For In2Ge2O7 (C2/m), the biaxial strain in the (100) plane giving a density of 5.727 g/cm³ within 0.020 g/cm³ is located with vdW-DF-cx calculations in SIESTA. The accessible settings are limited to -3.6, -2.4, -1.2 and 0 %.

We start at -3.6 %, which gives 5.761 g/cm³.

Because stretching a crystal usually lowers its density, a value that is too high calls for -2.4 %. This gives 5.680 g/cm³.

Neither -3.6 % nor -2.4 %, which are neighbours among the available settings, gives a result within tolerance, although the target 5.727 g/cm³ lies between their results. Of the two, -3.6 % is closer, with 5.761 g/cm³. A linear estimate places the target at about -3.1 %.